The aim here is to find the share of Nb replaced by Ti at which the lattice parameter b of Nb6AsP5 (C2) reaches 11.441 Å within 0.001 Å, using SevenNet-0+D3(BJ) calculations in SevenNet. Runs are available at 0, 5.56, 8.33 and 16.67 % and at no other settings, which means the setting in question can only be one of these.

A first calculation at 0 % yields 11.449 Å.

The first run sat at one end of the available settings, and its value came out too high. That left settings on one side only, so the search moved to 5.56 %, which gave 11.441 Å.

Since the value is within the tolerance, the search ends at this run, having used two runs in total.